## Selecting from lanthanum-doped crystals that contain magnesium by change in volume per atom

Using UPET with PET-OMat-S, the workflow calculates the change in volume per atom of 9 lanthanum-doped crystals that contain magnesium one by one until it finds a value of -1.10 %, within 0.20 %. As a starting point, the workflow draws on earlier calculations of the distance to the site's neighbours, listed here for every candidate.

| candidate | crystal structure | defect | mean distance to neighbours (Å) |
|---|---|---|---|
| Sr5Mg | R32 | La-doped, cell of 24 atoms | 3.943 |
| Mg2ZrO4 | Imma | La-doped, cell of 28 atoms | 2.344 |
| BaMg2Bi2 | P-3m1 | La-doped, cell of 30 atoms | 3.432 |
| Mg3Zn5O8 | Pm | La-doped, cell of 32 atoms | 2.281 |
| Mg2Zn3O5 | R-3m | La-doped, cell of 40 atoms | 2.333 |
| MgZnCd2O4 | P3m1 | La-doped, cell of 32 atoms | 2.282 |
| MgHfTiO5 | C2/m | La-doped, cell of 48 atoms | 2.374 |
| MgZnO2 | P3m1 | La-doped, −1% biaxial strain in the (0001) plane, cell of 36 atoms | 2.271 |
| BaMg2 | P6_3/mmc | La-doped, cell of 36 atoms | 3.817 |

Among lanthanum-doped crystals that contain magnesium, earlier results show that those with a larger distance to the site's neighbours mostly have a smaller change in volume per atom. This guides the choice of the next candidate.

1. For La-doped Mg2Zn3O5, the first crystal calculated, the change in volume per atom is 5.63 %.
2. Since the result lies above the target, a crystal with a larger distance to the site's neighbours is taken next: La-doped Sr5Mg, at 3.943 Å, which gives -1.16 %.

The result matches the target of -1.10 % within the tolerance, so the search stops with this crystal.